Among 10 films that contain aluminium, I am looking for one with an ionisation energy of 5.472 eV, within 0.070 eV. I calculate the ionisation energy one candidate at a time with LDA in SIESTA 5.4.2. I did not relax the structures in this step. They come from an earlier relaxation with PBEsol. For each candidate, the band gap from earlier calculations is listed below.

```json
[
  {"candidate": "GaAlP2(11-20)", "crystal structure": "P3m1", "film": "11.5 Å", "band gap (eV)": 1.415},
  {"candidate": "AlNO4(100)", "crystal structure": "P2_1", "film": "11.6 Å", "band gap (eV)": 1.648},
  {"candidate": "AlGa4P5(11-20)", "crystal structure": "R3m", "film": "3.8 Å", "band gap (eV)": 1.841},
  {"candidate": "GaAlN2(110)", "crystal structure": "P4/mmm", "film": "18.6 Å", "band gap (eV)": 0.588},
  {"candidate": "Al2AsP(11-20)", "crystal structure": "R3m", "film": "9.9 Å", "band gap (eV)": 0.777},
  {"candidate": "Al2O3(001)", "crystal structure": "C2/m", "film": "21.9 Å", "band gap (eV)": 2.867},
  {"candidate": "Al2GaP3(100)", "crystal structure": "I-4m2", "film": "3.9 Å", "band gap (eV)": 2.121},
  {"candidate": "AlGa4InAs6(010)", "crystal structure": "Cm", "film": "6.1 Å", "band gap (eV)": 0.251},
  {"candidate": "AlBN2(010)", "crystal structure": "Cm", "film": "4.1 Å", "band gap (eV)": 1.169},
  {"candidate": "AlGa2In2P5(11-20)", "crystal structure": "R3m", "film": "7.9 Å", "band gap (eV)": 1.233}
]
```

I used a trend from earlier results for films that contain aluminium. Those with a larger band gap mostly also have a higher ionisation energy.

1. First I calculated Al2O3(001), and the ionisation energy is 6.972 eV.
2. The value is above the target. I therefore chose AlGa2In2P5(11-20), with its smaller band gap of 1.233 eV, and got 5.411 eV.

I therefore ended the search here, since this is the crystal I set out to find.